Substitution energy across arsenic-doped crystals that contain phosphorus: search for a target value

Goal: among 9 arsenic-doped crystals that contain phosphorus, find one with a substitution energy of −0.393 eV within 0.040 eV. Each candidate is calculated in turn with PBEsol using VASP. The distance to the site's neighbours of each candidate is known from earlier calculations, as listed below.

```
candidate  crystal structure                      defect  mean distance to neighbours (Å)
In2PO5                   P-1  As-doped, cell of 32 atoms                           2.2294
LiFeP                 P4/nmm  As-doped, cell of 24 atoms                           2.3039
In2SbP                 P-4m2  As-doped, cell of 32 atoms                           2.6368
Al2GaP3                 Imm2  As-doped, cell of 30 atoms                           2.4342
GaInSbP                 P3m1  As-doped, cell of 32 atoms                           2.5830
TaNbMoP3                  R3  As-doped, cell of 24 atoms                           2.5443
Ga2SbP                 P-4m2  As-doped, cell of 32 atoms                           2.4956
Al3Sb2P                 Imm2  As-doped, cell of 30 atoms                           2.4857
LaOs4P12                Im-3  As-doped, cell of 34 atoms                           2.4112
```

The choice is guided by earlier results for arsenic-doped crystals that contain phosphorus: where the distance to the site's neighbours is larger, the substitution energy is mostly lower. Starting with As-doped LiFeP gives 0.719 eV. Too high. Turning to a larger distance to the site's neighbours, the next candidate is As-doped Al2GaP3 (2.4342 Å), which gives 0.265 eV. Drawing a straight line through the last two points suggests a distance to the site's neighbours of roughly 2.6230 Å, so As-doped In2SbP (2.6368 Å) is next. It gives −0.372 eV. This is the crystal that was looked for. It meets −0.393 eV, and the search needed three runs.